**Adjusting biaxial strain in the (001) plane to reach a set minimum optical phonon frequency in KNi2Se2 (I4/mmm)**

For KNi2Se2 (I4/mmm), the biaxial strain in the (001) plane was sought at which the minimum optical phonon frequency equalled 29.14 cm⁻¹ to within 2.00 cm⁻¹. The runs used PBEsol in the unnamed plane-wave code. The set of settings at which runs could be made was restricted to -2, -1, 0, +1 and +2 %.

The search began at 0 %, which gave 50.80 cm⁻¹. Being too high, the first result alone did not indicate which way to move. A second run at −2 % gave 71.42 cm⁻¹. A linear estimate from the last two runs put the target at about +2.1 %, so the next run was made at the nearest available setting, +2 %. It gave 28.89 cm⁻¹. With the result within the tolerance around the target of 29.14 cm⁻¹, the search was complete after three runs.